### Screening crystals of three elements by band gap

The aim is to find, among 10 crystals of three elements, one with a band gap of 1.527 eV to within 0.100 eV. Each candidate was calculated in turn with rVV10 in Quantum ESPRESSO. The crystal structures had been relaxed beforehand with PBE. Known values of the mean atomic mass for the candidates are as follows.

| candidate | structure | mean atomic mass (u) |
|---|---|---|
| TaNb2Ru3 | P4/mmm | 111.66 |
| TiSnO4 | I4_1md | 38.43 |
| Rb2PdCl4 | P4/mmm | 59.88 |
| Cs2PdCl4 | P4/mmm | 73.43 |
| Hf3GeO8 | C2 | 61.34 |
| Ge2SiN4 | P2_1/m | 32.77 |
| SiGeO4 | P2_1 | 27.45 |
| In3AsN2 | P3m1 | 74.57 |
| BaPtSi | P2_13 | 120.17 |
| Zr4CN3 | Pm-3m | 52.37 |

Going by earlier results for crystals of three elements, candidates with a higher mean atomic mass should mostly have a smaller band gap, so the choice is made on that basis. The search starts with BaPtSi, giving 0.000 eV. The result is below the target, so we moved to In3AsN2, whose mean atomic mass is lower at 74.57 u. It gives 0.000 eV. Too low. A lower mean atomic mass should help, so TiSnO4 (38.43 u) comes next, giving 1.645 eV. That is too high, so next is a crystal with a higher mean atomic mass: Rb2PdCl4, at 59.88 u. It gives 1.568 eV. So this is the one, and the search is complete after four runs.